**Tuning the minimum direct gap of W4TeSe7 (P3m1) by biaxial strain in the (0001) plane**

Target: minimum direct gap of W4TeSe7 (P3m1) equal to 0.78 eV, within 0.02 eV. The biaxial strain in the (0001) plane needed is found from SCAN calculations in GPAW. Relaxation of the structures had been done with PBE+D3(BJ) in advance. Calculations can be carried out at 0, +1, +2 and +3 % and at no other settings.

The first run is made at 0 %. Result: 1.17 eV.

The first run was made at an end of the available range and gave a value that was too high, so only settings on one side remain. +1 % was run next and gave 1.03 eV.

The linear estimate is about +2.8 %. Nearest setting: +3 %. Result: 0.77 eV.

The result lies within the tolerance of the target, so the search was ended after three runs.